# Search over thickness of a film with (010) faces for a given surface energy of SiC (Cm)

For SiC (Cm), the surface energy depends on the thickness of a film with (010) faces. Runs with PBE in GPAW find the thickness of a film with (010) faces that gives 1.39 J/m², within 0.01 J/m². The available settings are 4.2, 5.6, 7 and 8.4 Å. No other setting can be run.

The first run, at 7 Å, gives 1.27 J/m². The result lies below the target. A second run at 5.6 Å is needed to find the direction. It gives 1.36 J/m². The direction was right. The next run is at 4.2 Å, further along. Result: 1.39 J/m². The target 1.39 J/m² is met within the tolerance. The search ends here.